We look for the biaxial strain in the (0001) plane at which the mean nearest-neighbour distance of Si2Ge3Sn (P3m1) reaches 2.4365 Å, within 0.0004 Å, and answer this with PET-OMAD-S calculations in UPET. We restrict the search to -0.5, 0, +0.5 and +1 %, since the setup allows runs at these settings only.

At 0 %, the first calculation yields 2.4315 Å. The current value is too low, and stretching a crystal usually moves its atoms apart. The next run therefore uses +0.5 % and returns 2.4339 Å. A straight line through the last two runs reaches the target at about +1.04 %. The nearest available setting is +1 %, and it gives 2.4367 Å. This lies within the tolerance, and the search closes after three runs.